Using LAMMPS 22 Jul 2025 with Stillinger-Weber, we search for the biaxial strain in the (001) plane that gives ZnSe (zinc blende) a density of 5.323 g/cm³, accepting any result within 0.008 g/cm³ of this value. The setup permits computations at -2.4, -1.6, -0.8 and 0 %, and no further settings are included in the series.

At 0 %, the starting point of the search, the result is 5.263 g/cm³. As the current result is too low and stretching a crystal usually lowers its density, the search continues on the side this indicates, with −0.8 %. That run gives 5.304 g/cm³. Moving on in the same direction, as the last step did not go far enough, we calculate at −2.4 % and obtain 5.387 g/cm³. The target lies between the results at −2.4 % and −0.8 %, so the next run is made at −1.6 %, between these two settings. It gives 5.346 g/cm³. The target of 5.323 g/cm³ is bracketed by the results for −1.6 % and −0.8 %, two neighbouring settings, but both remain outside the tolerance. Of the two, −0.8 % comes closest with 5.304 g/cm³. Linear interpolation suggests that the target would be met at about −1.16 %.